Using PBE in ABINIT 10.8.3, we calculate the formation energy of 12 crystals of space group Pmn2_1 one by one until a value of -1.4857 eV/atom, within 0.0900 eV/atom, is found.

Each candidate's mean atomic mass is available beforehand and is shown below.

```
candidate	mean atomic mass (u)
Cu2ZnSnS4	54.9
VW2N3	76.8
MgZnO2	30.4
ScNbSi2	48.5
VWO4	49.8
SrMgF4	31.3
ZrTiSi2	48.8
GeSnO4	42.6
TiPtSi2	74.8
ZrPtGe2	107.9
InNi2Bi	110.3
MgPbF4	51.2
```

Earlier results for crystals of space group Pmn2_1 show a tendency for the formation energy to be higher when the mean atomic mass is higher. This is used to guide the selection.

1. The first candidate is Cu2ZnSnS4, with a formation energy of -0.4554 eV/atom.
2. The value exceeds the target, so we turn to a lower mean atomic mass and calculate MgZnO2 (30.4 u), which yields -2.0105 eV/atom.
3. A linear estimate from the last two results places the target near a mean atomic mass of 38.7 u. The closest remaining candidate is GeSnO4 (42.6 u), which yields -1.5286 eV/atom.

This value agrees with the target of -1.4857 eV/atom within the tolerance, so this crystal is the one looked for.